Question: which of 12 crystals that contain oxygen has a heat capacity at 300 K of 20.45 J/(K·mol of atoms), within 0.20 J/(K·mol of atoms)? We calculate the heat capacity at 300 K with PET-OMAD-S in UPET, one candidate at a time.

The table lists the volume per atom of every candidate, taken from earlier calculations.

<table>
<tr><th>candidate</th><th>volume per atom (Å³)</th></tr>
<tr><td>LuBi2BrO4 (P4/mmm)</td><td>16.89</td></tr>
<tr><td>CaCd3O4 (Pm-3m)</td><td>13.08</td></tr>
<tr><td>MgO (P4_2/mnm)</td><td>12.46</td></tr>
<tr><td>Zn2SO (P-4m2)</td><td>15.14</td></tr>
<tr><td>BiPO4 (I4_1/a)</td><td>11.71</td></tr>
<tr><td>BiAsO4 (I4_1/a)</td><td>12.75</td></tr>
<tr><td>InAuO2 (P6_3/mmc)</td><td>14.64</td></tr>
<tr><td>LaScO3 (P-6m2)</td><td>18.63</td></tr>
<tr><td>Al2O3 (Cmc2_1)</td><td>13.33</td></tr>
<tr><td>Ba2CuBrO2 (R-3m)</td><td>25.51</td></tr>
<tr><td>Sc2Si2O7 (C2/m)</td><td>11.48</td></tr>
<tr><td>Al3GaO6 (R3)</td><td>8.85</td></tr>
</table>

Earlier results for crystals that contain oxygen show that those with a larger volume per atom mostly have a higher heat capacity at 300 K. That guides the choice here.

First candidate: Al3GaO6. Its heat capacity at 300 K comes out at 17.00 J/(K·mol of atoms). Too low. So next a crystal with a larger volume per atom: Zn2SO, whose volume per atom is 15.14 Å³. It gives 21.68 J/(K·mol of atoms). A linear estimate puts the required volume per atom at about 13.49 Å³. Among the remaining crystals Al2O3, at 13.33 Å³, is nearest. Its result is 16.30 J/(K·mol of atoms). Join the last two results with a straight line and the target falls at a volume per atom near 14.73 Å³. We take InAuO2, with 14.64 Å³, and get 20.57 J/(K·mol of atoms). That fits, so the search stops with this crystal after four runs.